# Selecting among crystals that contain tungsten by Fermi velocity

The candidates are 15 crystals that contain tungsten, and the target is a Fermi velocity of 3.726 ×10⁵ m/s, within 0.200 ×10⁵ m/s. Calculations with LDA in SIESTA 5.4.2 treat them one at a time. Before these calculations, the geometries were relaxed with PBE.

The search can draw on the mean atomic mass, which is known for every candidate:

```
candidate         mean atomic mass (u)
TaWN2 (P-6m2)                     98.2
NbWMo (Fmm2)                     124.2
AgW2 (CdI2 type)                 158.5
TaWN2 (Imm2)                      98.2
TaWN2 (P-3m1)                     98.2
TiCu2W (Pmm2)                     89.7
TiWCN (P3m1)                      64.4
WSiGe (I4mm)                      94.9
TaWN2 (P3m1)                      98.2
TiWC (P3m1)                       81.2
WMo (Cmmm)                       139.9
CrWN2 (I4mm)                      66.0
TiWN (P3m1)                       81.9
WMoN2 (Imm2)                      77.0
TaWMo (Fmm2)                     153.6
```

The choice is guided by earlier results for crystals that contain tungsten: in these, a higher mean atomic mass mostly comes with a higher Fermi velocity.

First, TaWN2 (P-6m2) is calculated, giving a Fermi velocity of 5.605 ×10⁵ m/s. The next candidate, CrWN2, has a lower mean atomic mass of 66.0 u, chosen because the last result was too high. Its result is 3.631 ×10⁵ m/s. This is the crystal sought, and the search ends.